We want the lattice parameter a of Cd3Br4F2 (I4/mmm) to be 7.473 Å, give or take 0.020 Å. The setting we change is the share of Cd replaced by Zn. Each run is a PBEsol calculation in Quantum ESPRESSO 7.5. The calculations can be done at 0, 33.3, 66.7 and 100 %. No other settings are available.

The first try is at 0 %, and it gives 7.931 Å. The first run sat at one end of the settings, and the value was too high. There is nowhere to go but the other way. So the next run uses 33.3 %, which gives 7.867 Å. Good direction, but we need more. At 66.7 % the result is 7.533 Å.

The last step helped but did not reach the target. We go further, to 100 %. It gives 7.461 Å. That is within the tolerance, so the search stops here. If we interpolate between the runs, the value hits exactly 7.473 Å at about 94.5 %.

For reference, the table collects every run described so far. They appear in the order they were made.

```json
[
  {"share replaced (%)": 0, "a (Å)": 7.931},
  {"share replaced (%)": 33.3, "a (Å)": 7.867},
  {"share replaced (%)": 66.7, "a (Å)": 7.533},
  {"share replaced (%)": 100, "a (Å)": 7.461}
]
```